The task here is to find the biaxial strain in the (11-20) plane at which Cd5HgTe3S3 (P3m1) has a mean nearest-neighbour distance of 2.632 Å, allowing 0.001 Å either way. The calculations use r2SCAN in VASP 6.6.1. I can only run the calculation at the following settings: -1, 0, +1 and +2 %.

I start with a run at 0 % and obtain 2.626 Å.

My result is too low at this point. Since stretching a crystal usually moves its atoms apart, the next setting should be +1 %. It gives 2.632 Å.

This is within the tolerance, so the search ends here.